## Selecting from crystals of space group Pmm2 by effective electron mass

Among 12 crystals of space group Pmm2, which has an effective electron mass of 0.448 mₑ, within 0.040 mₑ? To find out, we calculated the effective electron mass of one candidate at a time with r2SCAN in VASP. Below, the candidates are listed together with their band gap from earlier calculations.

| candidate | band gap (eV) |
|---|---|
| YTaPb2O6 | 2.5 |
| CaMgAsBr | 1.5 |
| Al3Ga3Sb4As2 | 0.4 |
| MnCd3Se4 | 1.2 |
| AlIn5P6 | 1.4 |
| RbYSO | 1.8 |
| ScCuSeS | 1.4 |
| Ba2ZrTiO6 | 2.8 |
| MnCd3Te4 | 1.5 |
| Cd4Te3Se | 1.0 |
| Ta2O5 | 2.5 |
| MnCd3S4 | 1.6 |

In earlier results for crystals of space group Pmm2, the band gap and the effective electron mass mostly rise together, so that a larger band gap goes with a larger effective electron mass. We use this to pick candidates.

1. A first calculation for Cd4Te3Se gives 0.088 mₑ.
2. This is too low, so the next candidate should have a larger band gap. We chose CaMgAsBr, with a band gap of 1.5 eV, which gives 0.228 mₑ.
3. Since the result is too low, we moved to a larger band gap and calculated RbYSO (1.8 eV), obtaining 0.476 mₑ.

That matches the target of 0.448 mₑ, so this is the crystal sought, found after three runs.